### The net spin moment per atom across crystals that contain hydrogen and the search for a target value

The question: which of 9 crystals that contain hydrogen has a net spin moment per atom of 0.281 μB, within 0.030 μB? The net spin moment per atom is calculated with PBEsol in FLEUR, one candidate at a time. The geometries come from an earlier relaxation with PBE. Previous calculations already give one property for each candidate. That property is the density of states near the Fermi level. The table shows it.

\begin{tabular}{lrr}
\hline
candidate & structure & DOS within 0.2 eV of the Fermi level (states/eV per atom) \\
\hline
K2FeAuH6 & P4/mmm & 0.53 \\
K2LiFeH6 & P4/mmm & 0.54 \\
VHI & P6\_3/mmc & 1.24 \\
K2FeCuH6 & P4/mmm & 0.44 \\
Mn2HN & R-3m & 0.48 \\
CrH2 & fluorite & 0.60 \\
LiFeH4 & Cmmm & 0.44 \\
K2FeAgH6 & P4/mmm & 0.48 \\
LiTiPbH6 & F-43m & 0.42 \\
\hline
\end{tabular}

Earlier results on crystals that contain hydrogen help here. Where the density of states near the Fermi level is higher, the net spin moment per atom is mostly larger. The next candidate is chosen on this basis. We calculate K2LiFeH6 first. Its net spin moment per atom is 0.240 μB. The result is too low. CrH2 has a higher density of states near the Fermi level, namely 0.60 states/eV per atom. It comes out at 0.285 μB. The target was 0.281 μB. This crystal meets it, so the search stops here.